A step-by-step search among crystals that contain sulfur for a target density

In this example we search among 11 crystals that contain sulfur. The goal is a density of 6.809 g/cm³, within 0.200 g/cm³. We run PBEsol calculations in VASP, one candidate after another.

The table below lists the mean atomic mass of every candidate. These values are already known.

<table>
<tr><th>candidate</th><th>structure</th><th>mean atomic mass (u)</th></tr>
<tr><td>SrLi4CS</td><td>P-6m2</td><td>22.78</td></tr>
<tr><td>HgSnS2</td><td>R-3m</td><td>95.86</td></tr>
<tr><td>KMnAgS2</td><td>I-4m2</td><td>53.21</td></tr>
<tr><td>Cd7HgS8</td><td>Cm</td><td>77.75</td></tr>
<tr><td>Zr2P2S</td><td>P6_3/mmc</td><td>55.29</td></tr>
<tr><td>Nd2SO2</td><td>P-3m1</td><td>70.51</td></tr>
<tr><td>LiInS2</td><td>I4_1/amd</td><td>46.47</td></tr>
<tr><td>Cd5TeSe2S2</td><td>R-3m</td><td>91.17</td></tr>
<tr><td>AuSbS2</td><td>R-3m</td><td>95.71</td></tr>
<tr><td>HfGeS</td><td>P4/nmm</td><td>94.39</td></tr>
<tr><td>Na3PSe2S2</td><td>Fmm2</td><td>40.25</td></tr>
</table>

Earlier work on crystals that contain sulfur gives us a hint. If the mean atomic mass is higher, the density is mostly higher as well. We follow this hint when choosing.

The first candidate is Na3PSe2S2. Its density comes out as 2.993 g/cm³. The value lies below the target. The next candidate should have a higher mean atomic mass. Cd7HgS8 has 77.75 u, and it gives 5.184 g/cm³. The target is higher than this. We move to a crystal with a higher mean atomic mass. That is HgSnS2, at 95.86 u. The result is 7.309 g/cm³. A straight line through the last two results puts the target at a mean atomic mass of about 91.60 u. Of the remaining candidates, Cd5TeSe2S2 comes nearest (91.17 u), and it gives 6.813 g/cm³. This crystal fits. The search is over.